**Selecting from crystals of four elements by formation energy**

We calculate the formation energy of 9 crystals of four elements one after another, with HSE06 in VASP 6.6.1, until one lands within 0.090 eV/atom of -0.811 eV/atom. The volume per atom of each candidate is known from earlier calculations and appears below.

```
candidate    structure  volume per atom (Å³)
Zn3Be2Se4S         R3m                20.057
KLiCdTe2         I-4m2                31.699
Ti4PdPt3Ge4      P-43m                17.305
Mg2Ge2SbAs3         C2                26.147
MgHg3Se2S2         R3m                26.903
Ba2TaAlO6        Fm-3m                12.587
ScInAu2S4       P222_1                24.765
ScAlGa2O6           R3                 9.882
Ga4Ge2SeS          I-4                23.168
```

For crystals of four elements, earlier results link a larger volume per atom to a higher formation energy in most cases. The search uses this to pick candidates. The first candidate is Ga4Ge2SeS, with a formation energy of -0.350 eV/atom. That is too high, so the next candidate has a smaller volume per atom: Zn3Be2Se4S, at 20.057 Å³. It gives -0.851 eV/atom. The result for Zn3Be2Se4S comes out at -0.851 eV/atom, close enough to -0.811 eV/atom, and ends the search.